Our task is to find, among 10 crystals of space group P3m1, a crystal whose effective electron mass is 0.14 mₑ, within 0.02 mₑ. We use LDA in CP2K and calculate one candidate after another. The crystal structures themselves come from an earlier relaxation with r2SCAN, a separate method. Before we start, it helps to look at the minimum direct gap of each candidate. These values come from earlier calculations:

| candidate | minimum direct gap (eV) |
|---|---|
| Mg3CdTeS3 | 0.701 |
| AlIn2N3 | 0.391 |
| ScIn2N3 | 0.682 |
| Ga5InN6 | 0.816 |
| ScGa5N6 | 2.015 |
| Sc5Al3N8 | 1.796 |
| ScAl5N6 | 2.918 |
| Al2BN3 | 4.716 |
| Ga5InP6 | 0.743 |
| Al2Ga4As3P3 | 0.670 |

Here is a helpful pattern from earlier results: among crystals of space group P3m1, the minimum direct gap and the effective electron mass mostly rise together. So we let the minimum direct gap guide our choice. Our first candidate, AlIn2N3, gives 0.08 mₑ. We are below the target, which points to a larger minimum direct gap. The next candidate is Al2Ga4As3P3, with a minimum direct gap of 0.670 eV, and it gives 0.10 mₑ. A linear estimate based on the last two results points to a minimum direct gap of about 1.228 eV. We pick Ga5InN6, whose minimum direct gap of 0.816 eV is nearest among the remaining crystals, and get 0.13 mₑ. We have found our crystal, so the search is finished.